The search runs over 11 crystals that contain indium. The target band gap is 1.139 eV, within 0.080 eV. One candidate at a time gets an HSEsol calculation in the unnamed code. The atoms were not relaxed in these runs. That step had been done before, with PBE+D3(BJ). The mean atomic mass is available for all candidates. Here are the values:

```
candidate    structure  mean atomic mass (u)
Ga3InSe4          P3m1                 79.98
InSb3Se6           R3m                 95.39
InCuI4            P3m1                114.33
InTe               R3m                121.21
In8Te2Se3S3       P3m1                 94.18
InSe               R3m                 96.90
In2O3             Fdd2                 55.53
Ga3InS4           P3m1                 56.53
Ga3In3TeSe5         Cm                 89.67
NaInI4            P3m1                107.57
In2Te3            R-3m                122.49
```

We can lean on earlier results for crystals that contain indium. In those, the band gap is mostly smaller where the mean atomic mass is higher. So we pick candidates with that in mind.

1. We start with InCuI4. The result is 0.000 eV.
2. Too low. We move to Ga3InSe4, whose mean atomic mass is lower at 79.98 u. That gives 1.269 eV.
3. Fit a line through the two latest results. It suggests a mean atomic mass of roughly 83.50 u. Among the rest, Ga3In3TeSe5 is closest with 89.67 u. That gives 1.086 eV.

This is close enough to 1.139 eV. So this crystal is the one we wanted.